Selecting from point defects in crystals that contain silicon by maximum gap near the Fermi level

This search looks through 11 point defects in crystals that contain silicon for a maximum gap near the Fermi level of 1.547 eV, within 0.100 eV. I ran r2SCAN calculations in the unnamed plane-wave code for one candidate after another. From earlier calculations I already have the change in volume per atom for every candidate, as shown in the following table.

```
candidate,crystal structure,defect,change in volume (%)
MgSiO3,Cmcm,"In-doped, cell of 60 atoms",3.574
CdAg2SiS4,Pmn2_1,"As-doped, cell of 32 atoms",0.598
SrSiO3,cubic perovskite,"Ge-doped, cell of 40 atoms",1.501
Si2GeO6,C2,"Bi-doped, cell of 36 atoms",6.859
Si2N2O,Cmc2_1,"V-doped, cell of 40 atoms",1.475
Bi2SiO5,Cmc2_1,"Se-doped, cell of 32 atoms",6.797
Si4GeC5,R3m,"Sb-doped, cell of 40 atoms",2.314
Si3SnC4,P-43m,"Bi-doped, cell of 64 atoms",0.488
Si3Ge5Sn2,C2,"Al-doped, cell of 30 atoms",0.801
SiGeSn2O8,Cmm2,"In-doped, cell of 48 atoms",0.599
SiC,C2/m,"B-doped, cell of 72 atoms",-1.208
```

For point defects in crystals that contain silicon, earlier results show that a larger change in volume per atom mostly goes with a larger maximum gap near the Fermi level, and I choose the next candidate on that basis.

I started with Al-doped Si3Ge5Sn2 and obtained 0.723 eV. To bring the value up, I picked Sb-doped Si4GeC5, with a larger change in volume per atom (2.314 %), and got 1.891 eV. A straight line through the last two results puts the target at a change in volume per atom of about 1.868 %. Of the remaining candidates, Ge-doped SrSiO3 comes nearest (1.501 %), and it gave 3.124 eV. The result for Ge-doped SrSiO3 moved away from the target, against the rule of thumb, so change in volume per atom alone does not settle the matter. I continued the search. To bring the value down, I picked V-doped Si2N2O, with a smaller change in volume per atom (1.475 %), and got 1.603 eV. This is the crystal the search was meant to find, and no further candidates need checking.